At what biaxial strain in the (110) plane does CaF2 (fluorite) arrive at a band gap of 6.963 eV, give or take 0.010 eV? The search below answers this with LDA calculations in Quantum ESPRESSO 7.5. The structures themselves were not optimized in this step but had already been relaxed with HSE06. Because runs can only be performed at -3, -1.5, 0, +1.5 and +3 %, the question comes down to choosing among these settings.

The search begins at 0 %, where the result is 6.884 eV.

The result lies below the target. To find out which way to go, a second run is made at -1.5 %, and it gives 6.928 eV.

On a linear estimate, the target lies at about -2.7 %. The nearest setting that can be used is -3 %, and it gives 6.958 eV.

That is within the tolerance, so the search ends there, after three runs.